Among 9 crystals that contain lead, is there one whose shear modulus comes to 96.6 GPa, within 3.0 GPa? The shear modulus of each candidate is worked out in turn, using r2SCAN in the unnamed plane-wave code.

The formation energy of every candidate is known from earlier calculations and is listed here.

```
candidate	structure	formation energy (eV/atom)
CdAg2PbTeS3	Cm	-0.3042
Ti2Pb2O5	P4/mmm	-2.2419
Sr2HfPbO6	Fm-3m	-2.7221
RbPb2AsBr2	P-6m2	-1.0107
GaPb2SbO6	P4/mmm	-1.5273
ZrTiPb2O6	P4/mmm	-2.5794
SrGe2PbO6	P4/mmm	-1.9563
Ca3La3CdPb	R-3m	-0.2747
Ca3La3Pb2	R-3m	-0.4683
```

Looking at earlier results for crystals that contain lead, a higher formation energy generally comes with a lower shear modulus. This trend, limited to crystals that contain lead, shapes the search. Beginning with SrGe2PbO6, we obtain a shear modulus of 128.2 GPa. Too high, so we turn to a higher formation energy, choosing RbPb2AsBr2 (−1.0107 eV/atom), which gives 13.2 GPa. A straight line through the last two results puts the target at a formation energy of about −1.6965 eV/atom. The nearest of the remaining candidates is GaPb2SbO6, at −1.5273 eV/atom, and it gives 95.7 GPa. This is the crystal being sought, so the search ends here.